## Target maximum zone-centre phonon frequency without LO shift of GaAlAs2 (P-4m2): determination of the required biaxial strain in the (001) plane

For GaAlAs2 (P-4m2), the biaxial strain in the (001) plane giving a maximum zone-centre phonon frequency without LO shift of 364.7 cm⁻¹ within 1.0 cm⁻¹ is located with PBE calculations in Quantum ESPRESSO. Runs are restricted to -2, -1, 0, +1 and +2 %, and no other settings can be used.

A first run is made at -2 %, giving 370.6 cm⁻¹.

The opening run at the outermost setting gave too high a value. The search was accordingly continued on the only side left, with 0 %, for which 359.2 cm⁻¹ was obtained.

Linear estimation from the last two runs gives about -1.0 %. The run is made at -1 %, the closest available, with the result 364.6 cm⁻¹.

The target of 364.7 cm⁻¹ is thus met within the tolerance, and the search is concluded after three runs.